Among 11 crystals of space group P4/mmm, we seek a longitudinal speed of sound of 6.441 km/s, allowing a deviation of 0.200 km/s. Calculations with MACE-MPA-0 in MACE proceed one candidate at a time.

The following table lists the mean atomic mass of each candidate, which is known beforehand.

<table>
<tr><th>candidate</th><th>mean atomic mass (u)</th></tr>
<tr><td>Ba2ZrGeO6</td><td>53.45</td></tr>
<tr><td>Zr2BC</td><td>51.32</td></tr>
<tr><td>CdCoO2</td><td>50.84</td></tr>
<tr><td>Ba3CaN2O</td><td>70.87</td></tr>
<tr><td>Re2MoO9</td><td>51.03</td></tr>
<tr><td>Ca2ZrTaO6</td><td>44.83</td></tr>
<tr><td>Na6BiAs</td><td>52.73</td></tr>
<tr><td>BaAl2PbO6</td><td>49.45</td></tr>
<tr><td>YSc2InN4</td><td>43.71</td></tr>
<tr><td>Fe2NiCuPt4</td><td>126.78</td></tr>
<tr><td>Ba2SnPbO6</td><td>69.66</td></tr>
</table>

The choice of the next candidate follows a trend seen in earlier results for crystals of space group P4/mmm: a higher mean atomic mass mostly comes with a lower longitudinal speed of sound. We take Zr2BC first and obtain a longitudinal speed of sound of 7.892 km/s. Since the result exceeds the target, the next candidate has a higher mean atomic mass. We take Ba3CaN2O (70.87 u) and find 4.070 km/s. A straight line through the last two results puts the target at a mean atomic mass of about 58.74 u. Among the remaining candidates, Ba2ZrGeO6 comes nearest (53.45 u), and it gives 6.495 km/s. Here the result agrees with the target of 6.441 km/s, which identifies this crystal as the one sought.